Adjusting share of Se replaced by S to reach a chosen lattice parameter b for Bi2TeSe2 (R-3m)

Aim: find the share of Se replaced by S at which Bi2TeSe2 (R-3m) has a lattice parameter b of 4.2212 Å, within 0.0040 Å. The runs use HSE06+D3 in VASP. Only 0, 33.3, 66.7, 83.3 and 100 % are on offer as run settings.

A first calculation at 66.7 % comes out at 4.1647 Å.

The result falls short of the target, but one run alone says nothing about the direction, so 83.3 % is tried next and gives 4.1506 Å.

By a linear estimate the target sits at about 0 %, so the next run is at the nearest available setting, 0 %. Result: 4.2211 Å.

This meets the target of 4.2212 Å to within the tolerance, and the search ends.